A target effective hole mass among crystals of space group C2/m

We search 10 crystals of space group C2/m for an effective hole mass of 0.49 mₑ, within 0.03 mₑ, calculating one candidate after another with WC as implemented in FLEUR. The structures used here come from a prior relaxation with PBEsol.

The table below summarizes what earlier calculations give for the band gap of each candidate.

\begin{tabular}{lr}
\hline
candidate & band gap (eV) \\
\hline
YSc2InN4 & 0.9 \\
Sc6AlInN8 & 0.5 \\
K2MgHfO4 & 3.7 \\
SrCaMg4Sb4 & 0.8 \\
Sc6GaInN8 & 0.6 \\
RbK5I6 & 3.9 \\
Sc2Al3GaN6 & 1.7 \\
Zn3Si2GeN6 & 1.5 \\
YScAl2N4 & 0.7 \\
GaAlN2 & 1.9 \\
\hline
\end{tabular}

Looking at earlier results for crystals of space group C2/m, a larger band gap usually comes with a larger effective hole mass. The search makes use of this.

1. Starting with GaAlN2, the calculation gives 0.64 mₑ.
2. That is too high, so we turn to a crystal with a smaller band gap: Zn3Si2GeN6, whose band gap is 1.5 eV. It gives 0.74 mₑ.
3. Against the rule of thumb, the result for Zn3Si2GeN6 moved away from the target, so the band gap is clearly not all that counts. The search continues. With the result above the target, we try YSc2InN4, whose band gap of 0.9 eV is smaller. Its result is 0.56 mₑ.
4. A straight line through the last two results puts the target at a band gap of about 0.7 eV. Of the remaining candidates, YScAl2N4 (0.7 eV) comes closest, and it gives 0.47 mₑ.

It therefore matches the target of 0.49 mₑ, and the search is complete.